Which strain along a shortest lattice vector under uniaxial stress gives InS (single layer) the required minimum direct gap

We search for the strain along a shortest lattice vector under uniaxial stress that brings the minimum direct gap of InS (single layer) to 2.012 eV within 0.010 eV, using PBEsol in FLEUR. The available runs cover -2.4, -1.2, 0, +1.2 and +2.4 % and no settings in between.

Starting at -1.2 %, the result is 2.048 eV. Too high. Since one point does not fix the direction, a second run at 0 % follows and yields 1.978 eV. This search ends without a qualifying setting. The neighbouring settings -1.2 % and 0 % bracket the target of 2.012 eV, and neither falls within the tolerance. The closest result belongs to 0 %, at 1.978 eV. Linear interpolation between the two results gives about -0.6 % for the target.